Among 11 films with (110) faces, the target is a surface energy of 2.4 J/m² to within 0.1 J/m². Calculations use PBEsol in VASP and treat one candidate at a time.

Earlier calculations already provide the mean nearest-neighbour distance for each candidate. These values are:

```
candidate	crystal structure	film	mean nearest-neighbour distance (Å)
MnAlNi2(110)	Heusler	6.1 Å	2.4264
BaSrO2(110)	P4/mmm	10.7 Å	2.5308
TaC(110)	zinc blende	8.5 Å	2.0328
HfC(110)	zinc blende	8.8 Å	2.1100
TiTaC2(110)	P4/mmm	4.4 Å	2.1350
MgIr2Si(110)	Heusler	6.3 Å	2.5291
FeCoNi2(110)	Pmmm	6.0 Å	2.4215
MgCuSn(110)	half-Heusler	6.5 Å	2.6228
In2Pt(110)	antifluorite	11.3 Å	2.7334
FeCoNiPt(110)	Pmm2	8.4 Å	2.4721
GdYN2(110)	P4/mmm	7.3 Å	2.3629
```

Earlier results show a trend for films with (110) faces. Those whose mean nearest-neighbour distance is larger mostly have a lower surface energy, and this guides the selection.

We start with In2Pt(110): 1.0 J/m². That is too low, so a crystal with a smaller mean nearest-neighbour distance comes next: GdYN2(110), with a mean nearest-neighbour distance of 2.3629 Å. It gives 1.1 J/m². Too low. Next is HfC(110), whose mean nearest-neighbour distance is smaller at 2.1100 Å. Result: 2.1 J/m². The last two results, on a straight line, place the target near a mean nearest-neighbour distance of 2.0341 Å. We take TaC(110), the closest of the rest at 2.0328 Å, and obtain 2.5 J/m². This crystal fits the requirement within the tolerance, which completes the search after four runs.